## The thickness of a film with (10-10) faces at which CdO (wurtzite) reaches a target minimum direct gap

To find the thickness of a film with (10-10) faces giving CdO (wurtzite) a minimum direct gap of 0.45 eV (tolerance 0.03 eV), a series of r2SCAN calculations was carried out in the unnamed plane-wave code. Structural relaxation was carried out separately, with LDA, before these values were calculated. The settings open to calculation are limited to 6.2, 9.3, 12.4 and 15.5 Å.

The initial calculation, at 15.5 Å, returns 0.35 eV. A value below the target from the first run, taken at an end of the range, leaves only one direction open. Next in that direction is 12.4 Å, with a result of 0.44 eV. The result is within the tolerance, and no further runs are needed.